**Setting the density of YTaSi2O8 (I-4m2) by strain along [100] under uniaxial stress**

This search uses PBE in CP2K to find out at which strain along [100] under uniaxial stress the density of YTaSi2O8 (I-4m2) comes to 5.538 g/cm³, within 0.008 g/cm³. The available settings are limited to -2, -1, 0, +1 and +2 %.

The first run, at 0 %, gives 5.597 g/cm³. So far the result is too high, and stretching a crystal usually lowers its density. That points to +1 %, and the run there gives 5.560 g/cm³.

By a linear estimate from the last two points, the target sits at about +1.6 %. The run at +2 %, the closest available, gives 5.521 g/cm³. The target of 5.538 g/cm³ lies between what +1 % and +2 % give, and those two are neighbours, so no setting remains to try. Neither result is within tolerance. The best available is +2 % with 5.521 g/cm³, and linear interpolation suggests about +1.6 %.